## The density of ScAlN2 (P-4m2) as a function of biaxial strain in the (100) plane

We want to find the biaxial strain in the (100) plane at which the density of ScAlN2 (P-4m2) comes to 3.341 g/cm³, to within 0.005 g/cm³, and use PBEsol calculations in VASP for this purpose. The calculations can only be run at the following settings: -0.75, 0, +0.75 and +1.5 %.

At 0 %, the starting point, the result is 3.372 g/cm³.

As stretching a crystal usually lowers its density, and the present value is too high, the search moves towards +0.75 %. With this setting we obtain 3.339 g/cm³. This result is close enough to the target of 3.341 g/cm³, and the search stops after two runs.